Here we look for a biaxial strain in the (100) plane that brings the in-plane stress of HfTiPb2O6 (I4mm) to 4.60 GPa. The tolerance is 0.50 GPa. The runs use r2SCAN in VASP 6.6.1. The calculations can be done at -2, -1, +1 and +2 %. No other settings are available.

We start at +1 %. The result is 2.31 GPa.

With the value too low, we look to what we know: more stretching needs more tensile stress. This points to +2 %, which gives 4.39 GPa.

Good, that is within the tolerance. No more runs are needed.